We wanted to find the biaxial strain in the (001) plane at which Ga2O3 (C2/m) had a density of 5.85 g/cm³, give or take 0.02 g/cm³. For that we ran PBEsol in VASP. Only the settings 0, +1.2, +2.4 and +3.6 % are admissible for the calculations.

Our first try was at 0 %, which came out at 5.88 g/cm³. At this point the value was too high. We knew that stretching a crystal usually lowers its density, so we moved to +2.4 %, which gave 5.69 g/cm³.

We had the target bracketed by 0 % and +2.4 %, so we picked +1.2 % from the range between them and got 5.79 g/cm³. We ran out of settings without a match. The neighbouring settings 0 % and +1.2 % bracketed 5.85 g/cm³, yet both results missed the tolerance. Of the two, 0 % came closest, at 5.88 g/cm³. Drawing a straight line between them put the target at roughly +0.4 %.